At which strain along [001] under uniaxial stress does the volume per atom of Ga3In2As3P2 (Imm2) reach 23.48 Å³, within 0.02 Å³? Calculations with PBEsol in VASP answer this. The available settings are limited to -4.5, -3, -1.5 and 0 %.

The run at −4.5 % comes first and gives 23.37 Å³. It is known that stretching a crystal usually gives it more volume. The value so far being too low, −3 % was chosen next and gave 23.47 Å³. This lies within the tolerance of the target, so the search ends.